The task is to find, among 11 crystals that contain molybdenum, one whose formation energy is -0.6745 eV/atom within 0.0300 eV/atom. The formation energy comes from PBE+D3(BJ) calculations in VASP, run for one candidate at a time.

Here is the mean nearest-neighbour distance of each candidate, taken from earlier calculations:

```
candidate           mean nearest-neighbour distance (Å)
MoAs2 (I4/mmm)                                     2.73
TaWMo2Se8 (Pmm2)                                   2.54
NbPtMo2S8 (P-6m2)                                  2.42
Nb2Mo2Se7S (P3m1)                                  2.54
MoS2 (P6_3/mmc)                                    2.40
TaReMo2S8 (Imm2)                                   2.40
VMoS4 (Pmma)                                       2.35
MoSnTe2Se2 (P-6m2)                                 2.90
ZrMoTeO8 (P3m1)                                    1.82
MoSnSe2S2 (R3m)                                    2.55
NbMo3Se4S4 (P3m1)                                  2.46
```

Earlier results for crystals that contain molybdenum show that those with a larger mean nearest-neighbour distance mostly have a higher formation energy. That guides the choice of the next candidate.

For NbMo3Se4S4, the first candidate, the result is -0.8663 eV/atom.

That is too low, so the next pick has a larger mean nearest-neighbour distance: MoSnSe2S2, with 2.55 Å. It gives -0.3896 eV/atom.

The last result lies above the target. Going to a smaller mean nearest-neighbour distance, the choice is TaWMo2Se8 with 2.54 Å, giving -0.6715 eV/atom.

That matches the target within the tolerance, so the search stops with this crystal.